Here we have 14 films that contain oxygen. We want one whose electron affinity is 4.51 eV, give or take 0.20 eV. The runs use vdW-DF-cx in SIESTA 5.4.2, one candidate at a time.

For each candidate, earlier calculations provide the band gap. The following table collects them.

| candidate | crystal structure | film | band gap (eV) |
|---|---|---|---|
| Sr2ZnCu2S2O2(100) | I4/mmm | 7.9 Å | 1.1 |
| SnO2(001) | rutile | 8.0 Å | 0.3 |
| MgO(001) | rock salt | 8.4 Å | 3.8 |
| Ba2SnO4(001) | I4/mmm | 6.6 Å | 2.5 |
| GeO2(100) | P4_32_12 | 10.0 Å | 2.9 |
| TiSiO4(010) | Cmmm | 12.6 Å | 1.1 |
| InCuO2(11-20) | R3m | 3.5 Å | 0.6 |
| ZnO(001) | rock salt | 19.2 Å | 1.0 |
| ZrO2(010) | P2_1/c | 5.2 Å | 2.4 |
| Ta2O5(010) | Cmmm | 13.0 Å | 0.9 |
| Al2CuAgO4(11-20) | P-6m2 | 7.3 Å | 1.1 |
| KCaCO3F(11-20) | P-6m2 | 12.9 Å | 4.4 |
| HfO2(100) | P4_2/nmc | 5.3 Å | 2.7 |
| InGaZnO4(11-20) | R3m | 8.2 Å | 1.3 |

Earlier results for films that contain oxygen show a pattern. Those with a larger band gap mostly have a smaller electron affinity. We use this to choose the next candidate.

Our first choice is Sr2ZnCu2S2O2(100). The calculated electron affinity is 2.91 eV.

Too low. We need a smaller band gap, so we take SnO2(001) (0.3 eV). It gives 6.16 eV.

Linear estimate puts the band gap at about 0.7 eV, so InCuO2(11-20) (0.6 eV) is next. It gives 4.49 eV.

It is within the tolerance, so the search ends with this crystal.